At which share of S replaced by Te does the mean nearest-neighbour distance of PbS (rock salt) reach 3.0723 Å, within 0.0100 Å? Calculations with PET-MAD-S 1.6 in UPET answer this. The available settings are limited to 0, 25, 50, 75 and 100 %.

The first run is at 75 % and gives 3.2142 Å. The value is above the target. With one point the direction is unknown. A second run at 25 % gives 3.0722 Å. This is within the tolerance of the target. The search ends with two runs in total.